This report follows a search among 11 indium-doped crystals. The target is a substitution energy of 0.5 eV within 0.1 eV, and we calculate each candidate with MACE-MPA-0 in MACE. The candidates and their changes in volume per atom, known from earlier calculations, appear in the table.

| candidate | crystal structure | defect | change in volume (%) |
|---|---|---|---|
| GeTe | R3m | In-doped, cell of 54 atoms | 0.4 |
| Cu2ZnSnSe4 | I-42m | In-doped, cell of 40 atoms | 2.4 |
| AuPd | R-3m | In-doped, cell of 32 atoms | 0.8 |
| Si5Sn | P2/m | In-doped, cell of 24 atoms | 0.0 |
| Cu2HgSiS4 | Pmn2_1 | In-doped, cell of 32 atoms | -0.2 |
| Si | diamond | In-doped, cell of 32 atoms | 2.3 |
| CoSi | P2_13 | In-doped, cell of 32 atoms | 3.6 |
| AlGa3Sb4 | Pm | In-doped, cell of 32 atoms | 1.2 |
| Ge3Sn | P-3m1 | In-doped, cell of 32 atoms | 1.4 |
| Ga2SbAs | P-4m2 | In-doped, cell of 32 atoms | 1.4 |
| Si7Ge5 | Cm | In-doped, cell of 24 atoms | 2.5 |

For indium-doped crystals, earlier results show that the substitution energy mostly rises with the change in volume per atom, with a larger change in volume per atom giving a higher substitution energy. This steers the search.

For In-doped Si7Ge5, the first candidate, we get 1.0 eV. The result is too high, so we move to a crystal with a smaller change in volume per atom: In-doped Si, with 2.3 %. It gives 1.1 eV. The result for In-doped Si moves away from the target, against the rule of thumb, so change in volume per atom does not decide everything. We continue the search. We are above the target and move to a smaller change in volume per atom: In-doped Ge3Sn, at 1.4 %, yields 0.5 eV. The result identifies this crystal as the one sought, which completes the search.